Here I determine, with r2SCAN calculations in GPAW, the strain along [001] under uniaxial stress at which Al5Ga3As8 (Cm) has a minimum direct gap of 1.334 eV within 0.008 eV. I can give results for 0, +0.75, +1.5 and +2.25 % only, since these are the settings at which runs are possible.

I start at 0 %, which gives 1.508 eV.

At the extreme setting used first, the computed value is too high. The remaining settings lie on a single side, and +1.5 % is taken next. It gives 1.402 eV.

A straight line through the last two runs reaches the target at about +2.46 %. The nearest available setting is +2.25 %, which gives 1.339 eV.

This result is within the tolerance, which ends the search after three runs.

For reference, here are all of these runs in the order in which I carried them out.

| strain (%) | minimum direct gap (eV) |
|---|---|
| 0 | 1.508 |
| 1.5 | 1.402 |
| 2.25 | 1.339 |